Crystals of space group Cm screened for a wanted minimum direct gap

The aim was to find, among 16 crystals of space group Cm, a crystal with a minimum direct gap of 0.54 eV within 0.06 eV. Calculations used WC in FLEUR MaX-R8.1, one candidate after another. We took the structures from earlier relaxations with PBEsol.

Below, the candidates are listed with their known mean atomic mass.

```
candidate	mean atomic mass (u)
YSc3InN5	40.86
GaAlP2	39.66
SiGe	50.36
AlIn3As2P2	72.90
YSc3GaN5	36.35
AlGaIn2S5O	50.26
Sc3Al2InN6	32.31
YSc4InN6	38.97
Sc2AlInN4	35.97
Ge2TeS	76.23
MgZnO2	30.42
MgZn5O6	37.27
NaLi7O4	11.30
Ge3TeSeS	76.09
YSc2AlN4	32.73
YSc3AlN5	32.08
```

The choice of candidates followed a trend from earlier results for crystals of space group Cm. In these, the minimum direct gap mostly falls as the mean atomic mass rises.

For Ge2TeS, the first candidate, the minimum direct gap is 0.44 eV. The result falls short of the target. AlIn3As2P2, with its lower mean atomic mass of 72.90 u, gives 0.52 eV. This crystal meets the target of 0.54 eV, and the search ends.